Calculations with PBE in VASP 6.6.1 are used to find the biaxial strain in the (010) plane at which the mean nearest-neighbour distance of TiWO4 (Cmmm) comes to 2.014 Å, within 0.002 Å. The available runs cover -2, -1, 0, +1 and +2 % and nothing in between.

We start at 0 % and obtain 1.992 Å. It is known that stretching a crystal usually moves its atoms apart. With the current value too low, the search moves to +1 % and obtains 2.003 Å. A linear estimate based on the last two runs lands at about +2.0 %, so the next run uses +2 %, the nearest available setting. It gives 2.013 Å. This result falls inside the tolerance, and the search stops here.